### A target density of states near the Fermi level among crystals of space group P4/mmm

One at a time, 8 crystals of space group P4/mmm are calculated with HSE06 in VASP 6.6.1 until one gives a density of states near the Fermi level of 0.36 states/eV per atom within 0.01 states/eV per atom. Prior to these calculations, the geometries were relaxed using PBEsol.

The mean atomic mass of each candidate is already known and listed below.

| candidate | mean atomic mass (u) |
|---|---|
| Co2NiIr | 92 |
| DyGa5Co | 81 |
| FePt | 125 |
| YGa5Co | 71 |
| CuAg | 86 |
| Re5Mo3 | 152 |
| Co2NiPt | 93 |
| Cd3BN3 | 56 |

Within crystals of space group P4/mmm, previous results link a higher mean atomic mass mostly to a higher density of states near the Fermi level. The next candidate is chosen with this in mind.

The first candidate, Cd3BN3, gives a density of states near the Fermi level of 0.05 states/eV per atom. A higher mean atomic mass is needed, and Co2NiPt (93 u) is calculated next, returning 0.25 states/eV per atom. Next is FePt, whose mean atomic mass of 125 u is higher. Its result is 0.36 states/eV per atom. Since this agrees with the target of 0.36 states/eV per atom, the search ends with this crystal.